Which of these 13 crystals of space group R-3m that contain nitrogen comes to an elastic constant C44 of 103.77 GPa, within 5.00 GPa? Each is calculated in turn with MACE-MPA-0 using MACE 0.3.16.

For each candidate, the formation energy is already known from previous calculations:

| candidate | formation energy (eV/atom) |
|---|---|
| TaCrN2 | -0.69 |
| Ti3Nb2N5 | -1.47 |
| Sc3AlN4 | -1.74 |
| Hf5B4N | -0.72 |
| YScIn2N4 | -0.75 |
| ZrTaNb2N4 | -1.15 |
| Ti5C2N3 | -1.44 |
| TiTaNb2N4 | -1.18 |
| Ga2In3N5 | 0.18 |
| AlGa2In2N5 | -0.09 |
| Zr5SnN8 | -1.15 |
| Sc4InN5 | -1.50 |
| HfTaNb2N4 | -1.18 |

The choice of candidate follows a pattern seen earlier for crystals of space group R-3m that contain nitrogen. Where the formation energy is higher, the elastic constant C44 is mostly lower. First comes Sc3AlN4, whose elastic constant C44 is 138.70 GPa. Too high. The next candidate should have a higher formation energy, so we take Ti5C2N3 (-1.44 eV/atom). Its result is 208.45 GPa. Contrary to the expectation from its formation energy, Ti5C2N3 is further from the target. We continue with this in mind. To lower the result, we choose AlGa2In2N5, whose formation energy of -0.09 eV/atom is higher. The calculation gives 99.93 GPa. This crystal is therefore the one sought, and the search ends after three runs.